Among 12 crystals that contain magnesium, I looked for one with a maximum zone-centre phonon frequency without LO shift of 221.64 cm⁻¹, within 20.00 cm⁻¹, calculating one at a time with PET-OMat-S in UPET.

The table gives the mean atomic mass, known beforehand, for each candidate.

| candidate | structure | mean atomic mass (u) |
|---|---|---|
| MgIrSb2 | R3m | 115.01 |
| MgZnPI | P3m1 | 61.89 |
| Mg6TeS5 | P3m1 | 36.14 |
| Mg2SbBr | P-6m2 | 62.57 |
| Mg3Cu3P4 | P-43m | 38.74 |
| Mg3Fe3As4 | P-43m | 54.01 |
| MgOsO3 | R-3 | 52.51 |
| Mg2CdCuO4 | Pm | 36.07 |
| MgTi | R-3m | 36.09 |
| SrMgZrVO6 | F-43m | 35.01 |
| Mg4CdS5 | P3m1 | 36.99 |
| Mg2ZnTe2S | P3m1 | 66.88 |

Earlier results for crystals that contain magnesium show that those with a higher mean atomic mass mostly have a lower maximum zone-centre phonon frequency without LO shift, so I used that to guide the choice. First up was Mg4CdS5, with a result of 385.73 cm⁻¹. Since the result was too high, I moved to a crystal with a higher mean atomic mass, MgOsO3 (52.51 u), and got 714.11 cm⁻¹. With MgOsO3, the value went the wrong way despite the rule of thumb. The mean atomic mass evidently isn't the whole story. With the result too high, MgIrSb2 came next because of its higher mean atomic mass (115.01 u). It gave 206.52 cm⁻¹. Since this is within the tolerance, this crystal is the answer, found after three runs.